### Finding the biaxial strain in the (0001) plane that gives Li2TaAsO6 (R3) a chosen density

At what biaxial strain in the (0001) plane does the density of Li2TaAsO6 (R3) come to 5.99 g/cm³, within 0.01 g/cm³? I answered this with PBE calculations in the unnamed plane-wave code. Only a fixed set of settings was available for the calculations, namely -1.2, 0, +1.2 and +2.4 %, so the answer has to be one of these.

A first run was made at 0 %, and the result is 6.18 g/cm³.

It is known that stretching a crystal usually lowers its density. As the result up to this point was too high, this pointed towards +2.4 %, which gave 5.99 g/cm³. As this falls within the tolerance, no further runs were needed.